This search covers 14 films with (111) faces. We seek a work function of 4.308 eV within 0.070 eV. Each candidate is calculated in turn with r2SCAN in the unnamed plane-wave code. Known values of mean nearest-neighbour distance from earlier calculations:

\begin{tabular}{lrrr}
\hline
candidate & crystal structure & film & mean nearest-neighbour distance (Å) \\
\hline
Mo(111) & bcc & 8.1 Å & 2.5680 \\
Cu3Au(111) & Cu3Au type & 12.9 Å & 2.6002 \\
TiPt3(111) & Cu3Au type & 13.5 Å & 2.6589 \\
Th3Na(111) & Cu3Au type & 8.6 Å & 3.4454 \\
GdZrPt6(111) & – & 9 Å, Zr at the surface & 2.7980 \\
CeAl3(111) & Cu3Au type & 19.9 Å & 2.9638 \\
TiGa3(111) & Cu3Au type & 11.4 Å & 2.7029 \\
CoSi2(111) & fluorite & 9.2 Å & 2.2847 \\
W2Mo9(111) & – & 10 Å, W at the surface & 2.5842 \\
YSn3(111) & Cu3Au type & 10.7 Å & 3.1482 \\
V(111) & bcc & 16.2 Å & 2.4614 \\
LiAl3(111) & Cu3Au type & 7.0 Å & 2.8253 \\
Cu9Au5Pd6(111) & – & 11 Å, Pd at the surface & 2.6100 \\
NbCd3(111) & Cu3Au type & 12.2 Å & 2.9609 \\
\hline
\end{tabular}

Among films with (111) faces, those with a larger mean nearest-neighbour distance mostly have a smaller work function, according to earlier results. The search uses this trend.

The first candidate is Cu9Au5Pd6(111). Its work function comes out at 5.103 eV. This is too high, so a crystal with a larger mean nearest-neighbour distance is next: NbCd3(111), with 2.9609 Å. It gives 4.130 eV. Since this is too low, a crystal with a smaller mean nearest-neighbour distance is taken next: LiAl3(111), with a mean nearest-neighbour distance of 2.8253 Å, which gives 4.042 eV. LiAl3(111) breaks the rule of thumb. Its result lies further from the target. Other factors besides mean nearest-neighbour distance matter. The search continues. Since the value is too low, we try TiGa3(111). Its mean nearest-neighbour distance of 2.7029 Å is smaller. The result is 4.316 eV. The result is close enough to 4.308 eV, so this is the crystal looked for.